# Finding the strain along [100] under uniaxial stress at which SrO2 (I4/mmm) reaches a target transverse strain

Target: a transverse strain of 0.249 % ± 0.050 % for SrO2 (I4/mmm). Runs with MACE-MPA-0 in MACE 0.3.16 vary the strain along [100] under uniaxial stress until the target is met. Runs are possible only at -2, -1, +1 and +2 %.

Starting at +1 %, the calculation returns -0.257 %.

Because a crystal that is stretched in one direction usually shrinks across it, a value that is too low calls for a step toward -2 %. That run yields 0.519 %.

A straight line through the last two runs reaches the target near -1.0 %. The nearest available setting is -1 %, which gives 0.259 %.

With this result inside the tolerance, the search ends. It takes three runs in all.